At which biaxial strain in the (100) plane does the volume per atom of LaNiBN (P4/nmm) reach 13.45 Å³, within 0.03 Å³? This is answered with PBE calculations in VASP 6.6.1. The available settings are -1.5, 0, +1.5 and +3 %. Runs at other values are not possible.

The first run, at 0 %, gives 13.10 Å³. Current value: too low. Because stretching a crystal usually gives it more volume, the search moves toward +1.5 %. Result: 13.29 Å³. A linear estimate through the two latest runs points to about +2.8 %. Taking the nearest setting, +3 %, we obtain 13.46 Å³. That is close enough to the target 13.45 Å³, and the search ends after three runs.